**Matching a wanted volume per atom for Si5Ge6Pb (P3m1) by adjusting the strain along [0001] under uniaxial stress**

Find the strain along [0001] under uniaxial stress for which the volume per atom of Si5Ge6Pb (P3m1) is 23.69 Å³, to within 0.03 Å³. The volume per atom comes from PBE calculations in VASP. The available settings are -1.5, 0, +1.5 and +3 %. There are no runs at any other setting.

First run, at 0 %: 23.47 Å³. The value so far is too low. Since stretching a crystal usually gives it more volume, the next setting to try is +3 %, on the side that this points to. It gives 23.80 Å³.

A straight line through the last two runs reaches the target at about +2.0 %. The nearest available setting is +1.5 %, which gives 23.68 Å³. That is close enough to 23.69 Å³, within the tolerance, so the search ends after three runs.